Which of 8 crystals with the Heusler structure has a Fermi velocity of 6.4 ×10⁵ m/s, within 0.1 ×10⁵ m/s? The Fermi velocity is calculated with vdW-DF-cx in SIESTA, one candidate at a time. Here are the mean nearest-neighbour distances of all candidates, taken from earlier calculations.

```
candidate,mean nearest-neighbour distance (Å)
InAuPd2,2.788
LiIn2Rh,2.810
Li2CuSb,2.727
Li2CuP,2.529
Li2CuAs,2.600
AuPd2Bi,2.869
Li2CuBi,2.790
LuTlCu2,2.821
```

For crystals with the Heusler structure, earlier results suggest that mean nearest-neighbour distance and Fermi velocity rise together: a larger mean nearest-neighbour distance usually means a higher Fermi velocity. This is how the candidates are chosen.

The search begins with Li2CuAs, whose Fermi velocity is 5.6 ×10⁵ m/s. The value falls short, so the next choice is Li2CuSb, with a larger mean nearest-neighbour distance of 2.727 Å. It comes out at 6.4 ×10⁵ m/s. That matches the target 6.4 ×10⁵ m/s within the tolerance, and the search ends after two runs.